# A search among crystals that contain sulfur for a chosen band gap

The task: among 9 crystals that contain sulfur, find one with a band gap of 2.49 eV, within 0.05 eV. Each candidate is calculated in turn with OFR2 in VASP. Structure relaxation was done separately, with HSE06. Known beforehand is the mean atomic mass of each candidate:

```
candidate           mean atomic mass (u)
Zn6TeS5 (P31m)                     56.68
Mg2CdSeS2 (Cmc2_1)                 50.69
ZnS (wurtzite)                     48.72
Zn3TeS2 (Cmc2_1)                   64.64
GaCuS2 (I-42d)                     49.35
Be2Cd3Se4S (I-4m2)                 70.32
InS (I4/mmm)                       73.44
AlGa3Ag4S8 (C2)                    57.76
Zn6Te5S (P31m)                     88.53
```

The choice is guided by earlier results. In crystals that contain sulfur, a higher mean atomic mass mostly comes with a smaller band gap.

The search begins with Zn3TeS2. It gives 1.87 eV. This falls short. A lower mean atomic mass should help, so Mg2CdSeS2 is tried. Its mean atomic mass is 50.69 u, its result 2.49 eV. This is within the tolerance. It is the crystal we were looking for.